Finding the share of V replaced by Nb that gives VB2 (P6/mmm) a wanted mean nearest-neighbour distance

Our aim is to tune the share of V replaced by Nb until the mean nearest-neighbour distance of VB2 (P6/mmm) equals 1.95 Å within 0.01 Å, with every step computed using SevenNet-l3i5 in SevenNet 0.13.0. For this question we are restricted to runs at 0, 33.3, 66.7 and 100 %.

Starting at 66.7 %, we obtain 1.97 Å. The result is too high, but a single run leaves the direction open. A second calculation at 33.3 % gives 1.95 Å. This lies within the tolerance of the target, so the search ends here.